**Crystals of space group P3m1: finding a crystal by its mean nearest-neighbour distance**

Among 14 crystals of space group P3m1, find one with a mean nearest-neighbour distance of 2.621 Å to within 0.030 Å. Each candidate needs its own revTPSS calculation in VASP.

The known values of mean atomic mass for the candidates are as follows.

| candidate | mean atomic mass (u) |
|---|---|
| MgZnSe2 | 61.91 |
| In2SbP | 95.59 |
| Ni6Pt2Si3Ge | 74.93 |
| Si3PbC4 | 42.44 |
| RbLiSO | 35.12 |
| Si2GeC3 | 27.47 |
| Ge7C | 65.05 |
| AlGaInSb3 | 96.13 |
| TiNbCrN3 | 39.13 |
| AlGaInAs3 | 72.72 |
| AlGaInP3 | 50.74 |
| Si3Ge | 39.22 |
| Sc3In4BN8 | 44.81 |
| B2SbN | 39.35 |

We use a rule from earlier results for crystals of space group P3m1. A higher mean atomic mass usually comes with a larger mean nearest-neighbour distance. This guides the choice.

The first candidate is AlGaInP3. Its mean nearest-neighbour distance comes out at 2.394 Å.

This is below the target. Next comes Ge7C, whose mean atomic mass is higher: 65.05 u. It gives 2.298 Å.

So Ge7C moved us away from the target. The rule of thumb fails here, and the mean atomic mass is not the whole story. The search goes on. A higher mean atomic mass should bring the value up. So we try In2SbP, at 95.59 u. The result is 2.637 Å.

That matches 2.621 Å. The search ends after three runs.